**On the pressure required for a prescribed lattice parameter a of CaC2 (I4/mmm)**

The target is a lattice parameter a of 3.82 Å for CaC2 (I4/mmm), within 0.01 Å. The corresponding pressure is located by a sequence of PBEsol calculations in VASP 6.6.1. Calculations can be carried out only at 0, 5, 10 and 15 GPa.

The initial run is made at 10 GPa and yields 3.63 Å. The current value is too low. It is known that pressure usually shortens the lattice parameters. The search therefore moves to 5 GPa, which yields 3.71 Å.

From a linear estimate based on the last two runs, the target lies at about −1.9 GPa. The next run is therefore made at 0 GPa, the nearest available setting, and gives 3.82 Å. The result is within the tolerance, so the search is complete after three runs.